The question here is which of 11 crystals that contain gallium reaches a band gap of 0.759 eV, give or take 0.030 eV. We calculated the band gap one candidate at a time, using PBE+D3(BJ) in GPAW 26.7.0. Here are the formation energies of all the candidates, as found in earlier calculations.

```
candidate    structure  formation energy (eV/atom)
GaIn3S4             Cm                     -0.6260
GaB3P4           P-43m                     -0.2089
GaAlSb2           P3m1                     -0.0938
Ga8Te3Se3S2         Pm                     -0.4863
GaIn2As3         I-4m2                     -0.2100
GaAuSb2Se5        P3m1                     -0.2421
Ga3SbP2           P3m1                     -0.2319
GaIn3Te2Se2         Cm                     -0.3656
Ga2HgTe4           I-4                     -0.2663
Ga4TeSe2S         P2/m                     -0.5187
AlGaSbAs          Pmm2                     -0.2003
```

For crystals that contain gallium, a higher formation energy usually goes along with a smaller band gap, based on earlier results. This helped us choose the next candidate. The first candidate is GaAlSb2, and its band gap comes out as 0.250 eV. The result is too low. GaIn3Te2Se2, with a formation energy of -0.3656 eV/atom, is a candidate with a lower formation energy, and it gives 0.220 eV. Against our rule of thumb, GaIn3Te2Se2 ends up further from the target. This shows that the formation energy is not the only thing that counts, so we continued the search. As the result falls short of the target, the search turns to a crystal with a lower formation energy, namely GaIn3S4 (-0.6260 eV/atom), and obtains 0.826 eV. The result is too high. Ga4TeSe2S, with a formation energy of -0.5187 eV/atom, is a candidate with a higher formation energy, and it gives 0.766 eV. Since this is within the tolerance of the target, we can stop here.